We look for the biaxial strain in the (001) plane at which the volume per atom of NiSi2 (fluorite) reaches 13.55 Å³ within 0.02 Å³, and answer this with PBE calculations in VASP. The available settings are -1.2, 0, +1.2 and +2.4 %, and no others.

We start at −1.2 % and obtain 13.34 Å³.

The current result is too low. It is known that stretching a crystal usually gives it more volume. The search accordingly steps to +1.2 %, where the value becomes 13.54 Å³.

This lies within the tolerance of the target, so the search ends.